### Finding the pressure that gives Ca2SiO4 (I4/mmm) the lattice parameter a we want

So, for Ca2SiO4 (I4/mmm): which pressure brings its lattice parameter a to 3.546 Å, to within 0.005 Å? We'll work it out with PET-OMat-S+D3(BJ), using UPET. The runs are limited to 0, 4, 8 and 16 GPa, with nothing in between.

We start at 8 GPa and get 3.519 Å. So far the result is too low. The physics helps here: pressure usually shortens the lattice parameters. Following that, we pick 4 GPa, which comes out at 3.545 Å. That does it: at 4 GPa we get 3.545 Å, which meets the target of 3.546 Å after two runs.